At which biaxial strain in the (0001) plane does the band gap of GaInN2 (P3m1) reach 1.13 eV, within 0.01 eV? We answer this with HSE06@PBE calculations in GPAW. Structures used here come from earlier relaxations with PBE. Calculations can be done at -1, 0, +1 and +2 % only, which sets the resolution of the answer.

We start at 0 % and obtain 1.16 eV.

This is too high, and one run does not show which way to go. A second run at +1 % gives 1.13 eV. With this, the target is met and the search is complete.